The question here is which of the 10 crystals that contain lead comes to a band gap of 0.39 eV, to within 0.07 eV. Calculations are done one candidate at a time, with LDA in SIESTA 5.4.2.

Earlier calculations give the following values of volume per atom for the candidates:

```
candidate            volume per atom (Å³)
CaTi2PbO6 (P4/mmm)                  11.40
ZnPbTe2 (R-3m)                      27.45
PbBi (R-3m)                         32.16
ZrNb2Pb3O9 (Pm)                     13.34
Cd2SnPb2S5 (R3m)                    22.48
MgPbTeSe (R3m)                      26.64
ZnCu2PbSe2S2 (Fmm2)                 21.62
BaTi2PbO6 (P4/mmm)                  12.00
Ge2Pb3C (P3m1)                      26.81
ZrPbN2 (R-3m)                       14.34
```

For crystals that contain lead, earlier results link a larger volume per atom to a smaller band gap in most cases, so candidates were chosen with this in mind. First candidate: BaTi2PbO6, 1.83 eV. With the result too high, the next choice is Ge2Pb3C, which has a larger volume per atom (26.81 Å³). The calculation gives 0.00 eV. Taking the last two results as points on a straight line places the target at a volume per atom near 23.65 Å³. With 22.48 Å³, Cd2SnPb2S5 is the nearest remaining candidate. It gives 0.49 eV. As the result exceeds the target, the next candidate has a larger volume per atom. MgPbTeSe (26.64 Å³) yields 0.41 eV. The search ends with this crystal, whose result is within the tolerance.